The task is to identify, among 12 crystals that contain calcium, one with an elastic constant C11 of 61.58 GPa within 6.00 GPa. Calculations with SevenNet-0 in SevenNet are carried out for one candidate at a time. Earlier calculations give the following values of the formation energy for the candidates.

```json
[
  {"candidate": "CaYAsS", "structure": "P4/mmm", "formation energy (eV/atom)": -1.77},
  {"candidate": "CaF2", "structure": "fluorite", "formation energy (eV/atom)": -3.90},
  {"candidate": "SrCaPd8Sn4", "structure": "I422", "formation energy (eV/atom)": -0.69},
  {"candidate": "Ca2Hg3Sn", "structure": "R-3m", "formation energy (eV/atom)": -0.40},
  {"candidate": "CaLaAlO4", "structure": "I4mm", "formation energy (eV/atom)": -3.22},
  {"candidate": "CaZnO2", "structure": "I4_1/amd", "formation energy (eV/atom)": -2.15},
  {"candidate": "CaInAsO", "structure": "P6_3mc", "formation energy (eV/atom)": -1.41},
  {"candidate": "CaLi4CdGe2", "structure": "R-3m", "formation energy (eV/atom)": -0.36},
  {"candidate": "Ca4As2S", "structure": "P3m1", "formation energy (eV/atom)": -1.11},
  {"candidate": "Ca6GeSnO2", "structure": "P4/mmm", "formation energy (eV/atom)": -1.63},
  {"candidate": "CaMnFeP2", "structure": "I-4m2", "formation energy (eV/atom)": -0.83},
  {"candidate": "Ca6SeSO4", "structure": "P-3m1", "formation energy (eV/atom)": -2.53}
]
```

The choice among the candidates draws on earlier results for crystals that contain calcium, in which those with a higher formation energy mostly have a lower elastic constant C11.

The first candidate is CaMnFeP2, whose elastic constant C11 comes out as 216.06 GPa.

Since the value exceeds the target, the next candidate was chosen with a higher formation energy. This is CaLi4CdGe2, at -0.36 eV/atom, and the result was 66.98 GPa.

This crystal meets the requirement, and the search is accordingly closed.